## K2OsBr2Cl4 (Imm2): finding the pressure that gives a chosen lattice parameter a

Which pressure puts the lattice parameter a of K2OsBr2Cl4 (Imm2) at 6.8450 Å, within 0.0100 Å? Calculations with PBEsol in VASP 6.6.1 settle it. Runs are only available at 0, 0.5, 1, 1.5 and 2 GPa.

At 0 GPa the result is 7.0459 Å. Since pressure usually shortens the lattice parameters and the value so far is too high, 0.5 GPa is the next setting to try. It gives 6.9813 Å. A linear estimate from the last two runs points to about 1.55 GPa, so I ran the nearest setting, 1.5 GPa: 6.8793 Å. A straight line through the last two runs reaches the target at about 1.84 GPa. The nearest available setting is 2 GPa, which gives 6.8395 Å. That is within the tolerance, so the search stops here.